The question here is which of 8 crystals that contain hafnium has a density of states near the Fermi level of 0.451 states/eV per atom to within 0.006 states/eV per atom. We calculate the density of states near the Fermi level candidate by candidate with PBE, using VASP. The mean nearest-neighbour distance of each candidate is known from earlier calculations and is listed below.

```
candidate          mean nearest-neighbour distance (Å)
Hf2InS3 (P-3m1)                                   2.72
HfTi2NbSi4 (Pmm2)                                 2.63
Hf3NbC2N2 (Cm)                                    2.25
HfCu2GeO4 (P-3m1)                                 1.92
Zr3HfN4 (I4/mmm)                                  2.27
Hf3GeSn2 (P-6m2)                                  2.84
Hf2SiC (Pmmn)                                     2.35
ZrHf2TiN4 (P2/m)                                  2.23
```

Earlier results for crystals that contain hafnium show that those with a larger mean nearest-neighbour distance mostly have a higher density of states near the Fermi level, and we use this to guide the choice among them.

We begin with Hf3GeSn2, whose density of states near the Fermi level comes out at 0.458 states/eV per atom. To bring the result down, we pick a crystal with a smaller mean nearest-neighbour distance, namely Hf2InS3 (2.72 Å), and obtain 0.447 states/eV per atom. This is within the tolerance of the target value, so this crystal is the one we were looking for, found after two runs.